Goal: a defect formation energy of 2.5 eV, within 0.2 eV, among 11 point defects in crystals that contain silicon. Method MACE-MPA-0, program MACE 0.3.16, one crystal per run. Maximum shift of a host atom for each candidate, from earlier calculations:

```
candidate    crystal structure                                                                         defect  max. shift of a host atom (Å)
Si9Ge3N16                   P1                                     N vacancy (site 8 of 16), cell of 27 atoms                            0.1
Zn4SiSnO8                  I-4                                     O vacancy (next to 1 Si), cell of 27 atoms                            0.8
Ni7IrSi6Ge2                 Pm              Si-on-Ge antisite (next to 1 Ir, 5 Ni and 2 Si), cell of 32 atoms                            0.1
Si2GeSnO8                 Cmm2                      O vacancy (next to 1 Ge, 1 Si and 1 Sn), cell of 23 atoms                            0.5
In2Si2O7                  C2/m                                                   Si vacancy, cell of 32 atoms                            0.3
TiSi2GeO8                 Immm                            O vacancy (next to 2 Si and 1 Ti), cell of 35 atoms                            0.4
Si2GeSn                  P-4m2                                            Ge-on-Sn antisite, cell of 32 atoms                            0.1
HfSi5N8                    I-4                                              Li interstitial, cell of 29 atoms                            0.2
NiSi3P4                   Fmm2  Si-on-Ni antisite, +0.75% biaxial strain in the (110) plane, cell of 32 atoms                            0.2
Ge2SiN4                     Cc                                      N vacancy (site 2 of 4), cell of 27 atoms                            0.2
SiGe                      C2/m                           Ge vacancy (next to 2 Ge and 2 Si), cell of 31 atoms                            0.4
```

The choice of candidates relies on earlier results for point defects in crystals that contain silicon, in which a larger maximum shift of a host atom has mostly come with a higher defect formation energy. Began with the O vacancy in Zn4SiSnO8, which gives 5.3 eV. Too high, so the search moves to a smaller maximum shift of a host atom. The O vacancy in Si2GeSnO8, with 0.5 Å, gives 4.9 eV. Above target. The next candidate, the Ge vacancy in SiGe, has a smaller maximum shift of a host atom of 0.4 Å and returns 2.4 eV. That meets the target of 2.5 eV, so this crystal is the one looked for. Stopped after three runs.